Finding the biaxial strain in the (0001) plane that gives AlIn4Sb3P2 (R3m) a target density

The task is to find the biaxial strain in the (0001) plane that gives AlIn4Sb3P2 (R3m) a density of 4.969 g/cm³, to within 0.008 g/cm³. The runs use MACE-MPA-0 in MACE. Calculations are available only at the following settings: 0, +0.75, +1.5 and +2.25 %.

The first run, at +2.25 %, gives 4.811 g/cm³. The value so far is too low. Since stretching a crystal usually lowers its density, the next run moves to +1.5 %, which gives 4.862 g/cm³. From the last two runs, a linear estimate gives about -0.07 %. The closest available setting, 0 %, yields 4.964 g/cm³. That falls within the tolerance, which ends the search. It took three runs in total.